Using PBE in VASP 6.6.1, runs at several settings of thickness of a film with (100) faces are made until the minimum direct gap of WO3 (P4/ncc) lies within 0.1 eV of 1.4 eV. The setting must be one of 5.3, 8, 10.7 and 13.4 Å, as no other runs are possible.

A first calculation at 13.4 Å yields 1.1 eV. Result of the first run: too low, at an extreme setting. That leaves the settings on one side only. Next: 10.7 Å, which gives 1.4 eV. The search therefore ends here, after two runs, with a result close enough to 1.4 eV.